# The in-plane stress of BaSrO4 (Cmmm) as a function of biaxial strain in the (100) plane

The aim was to find the biaxial strain in the (100) plane at which BaSrO4 (Cmmm) has an in-plane stress of 0.926 GPa, to within 0.200 GPa, using MACE-MPA-0 calculations in MACE. Calculations are available only at -1, -0.5, +0.5 and +1 %, so the answer is limited to these settings.

The first run, at +1 %, gives 1.528 GPa. The value so far is too high, and since more stretching needs more tensile stress, the next run moved to -0.5 %, which gave -0.849 GPa. A straight line through the last two runs reaches the target at about +0.62 %. The nearest available setting is +0.5 %, which gives 0.794 GPa. The result falls within the tolerance, so no further runs are needed. In total the search took three runs.